This entry searches 11 crystals that contain aluminium for one whose band gap is 2.21 eV to within 0.10 eV. Candidates are calculated one after another with HSE06@PBE, using GPAW. The geometries are taken from an earlier relaxation carried out with PBE. For each candidate, the table gives the mean atomic mass, which is known in advance.

| candidate | structure | mean atomic mass (u) |
|---|---|---|
| GaAlP2 | Pmn2_1 | 40 |
| Al5GaSb6 | P3m1 | 78 |
| AlH3S3 | P2_12_12_1 | 18 |
| Al5In2As6P | Cm | 60 |
| AlB2N3 | Imm2 | 15 |
| AlInP2 | P-4m2 | 51 |
| AlGa3In4N8 | P-4 | 50 |
| LuYAl2O6 | P4/mmm | 41 |
| Al2In2CdHgO8 | Pm | 52 |
| Al2Ga5InAs8 | Cm | 70 |
| Al2InBN4 | Cm | 29 |

For crystals that contain aluminium, earlier calculations indicate that where the mean atomic mass is higher, the band gap is mostly smaller. This trend steers the search.

The crystal Al2Ga5InAs8 comes first, and its band gap turns out to be 0.85 eV. To bring the result up, a crystal with a lower mean atomic mass is needed, and AlGa3In4N8, with a mean atomic mass of 50 u, gives 1.44 eV. A linear estimate through the previous two points places the target at a mean atomic mass near 24 u. Of the untried candidates, Al2InBN4 with 29 u lies closest and comes out at 2.85 eV. A straight line through the last two results puts the target at a mean atomic mass of about 39 u. Of the candidates left, GaAlP2 comes nearest, at 40 u, and gives 2.25 eV. The result lies within the allowed deviation from the target, and this crystal ends the search.